Searching crystals of space group Cm that contain phosphorus for a target minimum direct gap

One candidate at a time, calculations with PBEsol in VASP 6.6.1 determine the minimum direct gap until one of 12 crystals of space group Cm that contain phosphorus gives 0.628 eV within 0.050 eV.

Earlier calculations give the formation energy of each candidate, as the following table lists.

```
candidate,formation energy (eV/atom)
In8AsP7,-0.10
Al7As3P4,-0.51
Al8AsP7,-0.27
ScGa2In3P6,-0.34
Al5As3P2,-0.49
Ga6SbAs2P3,-0.29
Ga8AsP7,-0.26
AlInBP3,-0.22
Al5Ga3As4P4,-0.23
Ga2InP3,-0.32
In5AsP4,-0.20
Al2Ga4As5P,-0.37
```

Earlier results for crystals of space group Cm that contain phosphorus show that those with a higher formation energy mostly have a smaller minimum direct gap. This guides the choice of candidates.

A calculation for Al5As3P2, the first candidate, gives a minimum direct gap of 1.701 eV. Since the value lies above the target, the search picks AlInBP3, whose formation energy of −0.22 eV/atom is higher. It gives 0.599 eV. The crystal therefore fits the target, which ends the search.